# The effective electron mass of crystals of three elements and the choice of a suitable crystal

Among 10 crystals of three elements, one is sought whose effective electron mass equals 0.36 mₑ within 0.01 mₑ. The candidates are calculated one after the other with WC in Quantum ESPRESSO. Prior to the calculations, each crystal structure had been relaxed with PBEsol. The table below lists the minimum direct gap of each candidate, as obtained in earlier calculations.

```
candidate  structure  minimum direct gap (eV)
BaPbCl6         R-3m                      0.4
ZrSnO4          Cmmm                      2.1
ZrSiO4          Cmmm                      1.4
InAlSb2          R3m                      0.3
MgZn5Te6        P3m1                      1.2
AlInAs2          R3m                      0.4
YInO3           P3m1                      2.0
CsInS2          R-3m                      1.9
MgCd2Te3        P3m1                      1.0
ZrGeO4          Cmmm                      1.3
```

Earlier results for crystals of three elements show that those with a larger minimum direct gap mostly have a larger effective electron mass. This guides the choice of candidates.

The first candidate is BaPbCl6, whose effective electron mass comes out as 0.22 mₑ.

To raise the result, the search moves to a larger minimum direct gap: MgZn5Te6, with 1.2 eV, gives 0.09 mₑ.

The result for MgZn5Te6 moved away from the target, contrary to the rule of thumb. The minimum direct gap is therefore not all that determines the result. The search continues. Since the value is too low, a candidate with a larger minimum direct gap is chosen, namely ZrSnO4 (2.1 eV). The calculation gives 0.36 mₑ.

The result matches the target of 0.36 mₑ within the tolerance, so this crystal is the one looked for, found after three runs.